**Matching a target minimum direct gap within crystals that contain gallium**

This report follows a search among 13 crystals that contain gallium. The target is a minimum direct gap of 0.64 eV within 0.10 eV, and we calculate each candidate with PBE+D3 in CP2K. These calculations start from structures that we relax beforehand with PBE.

We already know the mean atomic mass of all candidates, as the following table shows.

```
candidate    structure  mean atomic mass (u)
Al2Ga2InSb5       Imm2                  91.7
AlGa2N3           P3m1                  34.7
GaAlAs2            R3m                  61.6
Al3Ga2InN6          Cm                  34.9
GaAl3N4           P3m1                  25.8
Al6GaAs6P         Imm2                  50.9
Al3GaO6             R3                  24.7
Al2Ga3As3P2        R3m                  55.0
GaAlP2              Cm                  39.7
Al2GaP3             Cm                  36.1
AlGaO3            R-3c                  28.9
AlGa2SbP2        I-4m2                  58.4
Ga3BAs4          P-43m                  65.0
```

The search relies on earlier results for crystals that contain gallium, in which a higher mean atomic mass mostly comes with a smaller minimum direct gap. The search begins with Ga3BAs4. Its minimum direct gap is 0.52 eV. Too low. We therefore turn to GaAlAs2, whose mean atomic mass is lower at 61.6 u, and obtain 0.63 eV. The result identifies this crystal as the one sought, which completes the search.